# Searching among crystals that contain chromium for a given Young's modulus

The search looks among 8 crystals that contain chromium for one with a Young's modulus of 117.37 GPa, to within 10.00 GPa. Candidates are calculated one after the other with LDA in CP2K.

Earlier calculations give the volume per atom of each candidate, as listed below.

| candidate | structure | volume per atom (Å³) |
|---|---|---|
| Cr3GaN | Pm-3m | 10.519 |
| CrMoS4 | P-6m2 | 16.034 |
| Cr3GaP | Pm-3m | 14.716 |
| Cr3Ge2 | P-6m2 | 13.026 |
| Cr3InN | Pm-3m | 11.332 |
| CrMoSe4 | P-6m2 | 18.807 |
| CrAgTeSe | R3m | 21.993 |
| Cr3AlN | Pm-3m | 10.533 |

The choice is guided by a trend seen in earlier results for crystals that contain chromium: those with a larger volume per atom mostly show a lower Young's modulus.

For the first candidate, Cr3InN, the result is 340.63 GPa.

Too high, so CrMoSe4 is tried next, with a larger volume per atom of 18.807 Å³. Its result is 87.38 GPa.

The value falls short of the target. Next is CrMoS4, which has a smaller volume per atom (16.034 Å³), and it gives 113.96 GPa.

This crystal is the one that was looked for, so the search ends after three runs.